Among 16 crystals that contain lithium, the aim is a maximum zone-centre phonon frequency without LO shift of 908.73 cm⁻¹ within 30.00 cm⁻¹. Candidates are calculated one after another with PBEsol in VASP.

Known values of mean nearest-neighbour distance, from earlier calculations, are collected in the table below for all candidates.

```
candidate,mean nearest-neighbour distance (Å)
Li4YTaO6 (C2),2.044
LiSnBO4 (I-4),1.619
LiYTe2 (R-3m),3.003
LiTaSe3 (R3c),2.487
LiIn2Ir (Heusler),2.791
Li2ZnAl (Heusler),2.657
LiAuSn (P6_3/mmc),2.799
LiZn2Ru (Heusler),2.570
LiCu7O4 (C2/m),1.824
LiZnAgS2 (I-4m2),2.498
Li2TaPO6 (R3),1.791
LiInTe2 (I-42d),2.746
LiAgTe (half-Heusler),2.815
LiInSe2 (P-4m2),2.533
LiAlC (half-Heusler),2.118
Li2MgPb (P6_3/mmc),2.833
```

Earlier results for crystals that contain lithium show that those with a larger mean nearest-neighbour distance mostly have a lower maximum zone-centre phonon frequency without LO shift. This guides the choice of candidates.

For LiInTe2, the first candidate, the result is 328.50 cm⁻¹.

This is too low, so a crystal with a smaller mean nearest-neighbour distance comes next: LiSnBO4, whose mean nearest-neighbour distance is 1.619 Å. It gives 919.65 cm⁻¹.

The target of 908.73 cm⁻¹ is met within the tolerance by this crystal, and no further candidates are needed.